## Search over biaxial strain in the (0001) plane for a chosen volume per atom of Cd7SeS6 (R3m)

The task is to find the biaxial strain in the (0001) plane at which the volume per atom of Cd7SeS6 (R3m) reaches 26.52 Å³, within 0.02 Å³. Calculations with PW91 in SIESTA 5.4.2 answer this. Calculations are available only at -1.5, -1, -0.5 and 0 %.

The starting point is 0 %. There the value is 26.82 Å³. A result that is too high calls for a change of setting. The change is chosen because stretching a crystal usually gives it more volume. -0.5 % is taken next. It yields 26.67 Å³. By a straight line through the last two results, the target lies at about -1.00 %. Of the available settings, -1 % is nearest. It yields 26.52 Å³. The target of 26.52 Å³ is reached within the tolerance. The search ends after three runs.